Among 16 films that contain iron, we want one whose net spin moment per atom is 1.77 μB, within 0.05 μB. The net spin moment per atom is calculated for each candidate in turn, with RPBE in GPAW 26.7.0. Structural relaxation was done separately and earlier, with PBEsol.

Earlier calculations give the following density of states near the Fermi level for each candidate.

```
candidate           crystal structure                    film  DOS within 0.2 eV of the Fermi level (states/eV per atom)
MnFeCo2B4(010)                      –  8 Å, Mn at the surface                                                       0.68
Mn2FeCuPd2Si2(110)                  –  8 Å, Cu at the surface                                                       0.49
KFe2As2(101)                   I4/mmm                   7.1 Å                                                       0.75
MgFeCuMo(110)                    P4mm                   3.7 Å                                                       0.63
ScTaFeRu(110)                    P4mm                   8.7 Å                                                       0.80
CrFeTe2(11-20)                  P-3m1                   6.0 Å                                                       0.88
FePd(110)                      P4/mmm                   9.4 Å                                                       0.86
Fe5B3P2(001)                        –   7 Å, P at the surface                                                       0.62
Ga2Fe5B3(001)                       –  7 Å, Ga at the surface                                                       0.65
FeB(001)                            –   7 Å, B at the surface                                                       0.78
FeCu(110)                      P4/mmm                   5.2 Å                                                       1.01
AlFeCo2(110)                        –  8 Å, Fe at the surface                                                       0.85
FeCoPt(100)                      Imm2                   3.9 Å                                                       1.17
FeCoB2(010)                         –  8 Å, Fe at the surface                                                       0.76
Al2Fe5B3(001)                       –  7 Å, Al at the surface                                                       0.63
Fe3Sn(110)                      Fm-3m                   8.4 Å                                                       0.84
```

Among films that contain iron, those with a higher density of states near the Fermi level mostly have a larger net spin moment per atom as well, judging by earlier results. That shapes which candidate we try.

We start with Ga2Fe5B3(001). Its net spin moment per atom is 0.67 μB. We fell short, so the next pick has a higher density of states near the Fermi level. That is FeCu(110), with 1.01 states/eV per atom, giving 1.43 μB. The straight line through the two most recent results hits the target at about 1.17 states/eV per atom in density of states near the Fermi level. Nearest remaining is FeCoPt(100), at 1.17 states/eV per atom, giving 1.78 μB. That matches the target of 1.77 μB, and the search ends with this crystal.